The aim is a volume per atom of 10.72 Å³ (tolerance 0.04 Å³) for TiRu3O8 (Immm), to be reached by adjusting the share of Ru replaced by Ge. All runs are carried out with VASP 6.6.1 at the PBE level. Only the settings 0, 33.3, 66.7 and 100 % can be used for runs.

Starting at 100 %, the calculation yields 10.02 Å³. At the outermost setting used in the first run, the value came out too low, which leaves only the settings on one side. Of these, 33.3 % is taken next and gives 10.65 Å³.

The direction is correct, but a larger step is needed. At 0 %, a value of 10.74 Å³ is found. The tolerance is met, and no further runs are needed. In all, three runs were made.